**Matching a set change in volume per atom within mercury-doped crystals**

The aim is to find, among 11 mercury-doped crystals, one with a change in volume per atom of 0.75 %, within 0.10 %. Candidates are calculated one by one with r2SCAN+D3(BJ) in the unnamed plane-wave code. From earlier calculations, the distance to the site's neighbours values are as follows.

```
candidate    crystal structure                      defect  mean distance to neighbours (Å)
MgInAg2F7                 Imma  Hg-doped, cell of 44 atoms                            2.313
GaInCuAgSe4                I-4  Hg-doped, cell of 32 atoms                            2.650
GaS                       R-3m  Hg-doped, cell of 28 atoms                            2.560
ZnCdSi2As4                 I-4  Hg-doped, cell of 64 atoms                            2.617
GaInP2                     R3m  Hg-doped, cell of 28 atoms                            2.499
ScGaCu2O4                P-3m1  Hg-doped, cell of 32 atoms                            2.273
GaInO3                P6_3/mmc  Hg-doped, cell of 40 atoms                            2.274
ZnS                     P6_3mc  Hg-doped, cell of 48 atoms                            2.497
Ga2In2As3P                 R3m  Hg-doped, cell of 32 atoms                            2.567
CdAg5Sn2                  Pmm2  Hg-doped, cell of 32 atoms                            3.037
Ga3InCu4O8                P2/m  Hg-doped, cell of 32 atoms                            2.151
```

Trend from earlier results, limited to mercury-doped crystals: larger distance to the site's neighbours, mostly smaller change in volume per atom. Candidates are picked accordingly.

1. Run 1 is Hg-doped Ga2In2As3P. Its change in volume per atom is -0.37 %.
2. This is too low, so the next candidate has a smaller distance to the site's neighbours: Hg-doped MgInAg2F7, with 2.313 Å. It gives -0.31 %.
3. The value is below the target, so Hg-doped Ga3InCu4O8 comes next. Its distance to the site's neighbours, 2.151 Å, is smaller, and its result is 2.47 %.
4. Linear estimate: distance to the site's neighbours about 2.251 Å. Nearest remaining candidate: Hg-doped ScGaCu2O4, at 2.273 Å. Result: 4.55 %.
5. Against expectation, Hg-doped ScGaCu2O4 moved the result away from the target. The distance to the site's neighbours is a rough guide only. To bring the value down, Hg-doped GaInO3 is taken next, with a larger distance to the site's neighbours of 2.274 Å. It gives 0.78 %.

This is the crystal sought, and the search ends.